This workflow looks for the pressure that brings the band gap of ZnSnO2 (P4mm) to 0.7 eV, allowing a deviation of 0.1 eV, and answers the question with rev-vdW-DF2 calculations in VASP 6.6.1. Runs are possible only at the following settings: 0, 1.5, 3 and 6 GPa.

The search begins at 0 GPa, where the calculation gives 1.5 eV.

With the starting setting at the edge of what is available and its result above the target, the search can only proceed in one direction. It moves to 3 GPa, where the calculation returns 1.1 eV.

Drawing a straight line through the two most recent results puts the target near 6.0 GPa, so the next run uses the closest available setting, 6 GPa, and obtains 0.7 eV.

With this, the target of 0.7 eV is met within the tolerance, and no further runs are needed.